The aim is to identify, among 9 crystals of space group Cm, a crystal with a volume per atom within 0.700 Å³ of 11.445 Å³. The volume per atom is obtained with PET-OMat-S in UPET 0.3.1 for a single candidate at a time. Known in advance for all candidates is the mean atomic mass, as listed here:

| candidate | mean atomic mass (u) |
|---|---|
| Al5Cu3AgAu | 63.04 |
| Cd7Te3Se3S | 102.76 |
| Ga4As2PN | 59.21 |
| YSc4AlN6 | 31.65 |
| Ge3PbTe4 | 116.94 |
| Hf4TeSe2S5 | 96.65 |
| CsGeBr2Cl | 80.16 |
| Si7SnC8 | 25.71 |
| Hf6CoNi3Si6 | 92.15 |

Within crystals of space group Cm, earlier calculations show that a larger volume per atom mostly accompanies a higher mean atomic mass. Candidates are chosen with this in mind.

Al5Cu3AgAu is calculated first and gives 15.476 Å³. The value lies above the target. The search therefore turns to Ga4As2PN, whose mean atomic mass of 59.21 u is lower, and obtains 19.558 Å³. The outcome for Ga4As2PN departs from what the mean atomic mass would suggest, moving away from the target. With this in mind, the search is continued. Being too high, this result points to a crystal with a lower mean atomic mass. The choice falls on YSc4AlN6 (31.65 u), which yields 11.594 Å³. This crystal is the one sought, and the search concludes after three runs.